The aim is to find the biaxial strain in the (0001) plane at which Si4Sn (R3m) has a mean nearest-neighbour distance of 2.4490 Å, within 0.0020 Å. Method: GFN1-xTB in tblite. Calculations can be done at -2.4, -1.2, 0, +1.2 and +2.4 % and at no other setting.

Starting at 0 % gives 2.4335 Å.

So far the result is too low. Because stretching a crystal usually moves its atoms apart, the search moves to +2.4 %, which gives 2.4487 Å. The target is met at +2.4 %, with 2.4487 Å.